Goal: find the share of P replaced by Ge at which PtSn3P2 (P1) has a lattice parameter c of 8.9101 Å (±0.0030 Å). All runs used PBEsol in the unnamed plane-wave code. Runs are only available at 0, 8.33, 12.5 and 25 %.

A first run at 0 % gives 8.8473 Å. The value from the first run, at the edge of the available settings, is too low. That leaves one direction only, and 12.5 % gives 8.8642 Å. Right direction, but not far enough, so next is 25 %: 8.9089 Å. Close enough to 8.9101 Å, so that ends the search after three runs.